The task is to find the pressure that puts the mean nearest-neighbour distance of Hg2BiCl (R3m) at 2.8783 Å, with a tolerance of 0.0010 Å. We calculate with PBE, using VASP. The available settings are 0, 0.5, 1 and 1.5 GPa. There are no runs at any other setting.

We start at 0 GPa. That gives 2.8897 Å. Current value: too high. The physics says that pressure usually brings the atoms closer together, so the next setting is 0.5 GPa, and it yields 2.8779 Å.

Inside the tolerance. The search finishes after two runs. Interpolated between the runs, the setting for exactly 2.8783 Å is about 0.483 GPa.